The aim was to find the share of S replaced by Te that brings the volume per atom of Sn2SeS3 (Cm) to 28.738 Å³, within a tolerance of 0.300 Å³, on the basis of PBE+D3(BJ) calculations carried out in GPAW. Runs can be carried out only at 0, 33.3, 66.7 and 100 %, with no intermediate settings.

The first run, at 0 %, gives 23.254 Å³. With the first run placed at one end of the range of settings and its result too low, all remaining candidates lie on a single side. Among them, 33.3 % comes next, and it gives 25.360 Å³. The linear estimate based on the last two runs is about 87 %, and the closest setting that can be used, 100 %, gives 28.661 Å³. The value is within the tolerance, which ends the search.